We look for the share of Si replaced by C that brings the transverse speed of sound of Si (diamond) to 8.026 km/s within 0.300 km/s, using PBEsol in VASP 6.6.1. The set of possible settings consists of 0, 62.5, 75 and 100 % and nothing in between.

At 0 %, the first calculation yields 5.152 km/s. The first run uses the extreme setting and gives a value that is too low. Only settings on one side remain, so the search moves to 75 %, which gives 8.878 km/s.

A linear estimate puts the target at about 58 %. The closest available setting is 62.5 %, which yields 8.171 km/s. This matches the target 8.026 km/s within the tolerance, so no further run is needed. The search uses three runs.